Screening crystals that contain gallium by estimated Vickers hardness

We calculate the estimated Vickers hardness of 13 crystals that contain gallium one after another, with PET-OMAD-S in UPET, until one lands within 1 GPa of 13 GPa.

The table lists the formation energy of every candidate, taken from earlier calculations.

```json
[
  {"candidate": "GaInN2 (I-42d)", "formation energy (eV/atom)": -0.29},
  {"candidate": "Al3GaSb4 (P-43m)", "formation energy (eV/atom)": -0.12},
  {"candidate": "Ga4Sb3P (P-43m)", "formation energy (eV/atom)": -0.16},
  {"candidate": "Ga2BSbAs2 (I-4m2)", "formation energy (eV/atom)": 0.06},
  {"candidate": "GaN (P4_2/mnm)", "formation energy (eV/atom)": -0.55},
  {"candidate": "AlGa2As2P (Imm2)", "formation energy (eV/atom)": -0.38},
  {"candidate": "AlGa2InSbAs3 (Pmm2)", "formation energy (eV/atom)": -0.24},
  {"candidate": "Ga6AsPN4 (P3m1)", "formation energy (eV/atom)": -0.29},
  {"candidate": "Al2Ga2SbAs3 (Pmm2)", "formation energy (eV/atom)": -0.29},
  {"candidate": "Ga3BP4 (P-43m)", "formation energy (eV/atom)": -0.29},
  {"candidate": "Ga3AlAs4 (P-43m)", "formation energy (eV/atom)": -0.34},
  {"candidate": "Ga7As5P2 (R3m)", "formation energy (eV/atom)": -0.33},
  {"candidate": "AlGa2In3Sb6 (P1)", "formation energy (eV/atom)": -0.09}
]
```

For crystals that contain gallium, earlier results link a higher formation energy to a lower estimated Vickers hardness in most cases. The search uses this to pick candidates. The search begins with Ga7As5P2, whose estimated Vickers hardness is 6 GPa. The result falls short of the target. We move to a lower formation energy and pick GaN (−0.55 eV/atom), which gives 13 GPa. This is the crystal sought. The search takes two runs in all.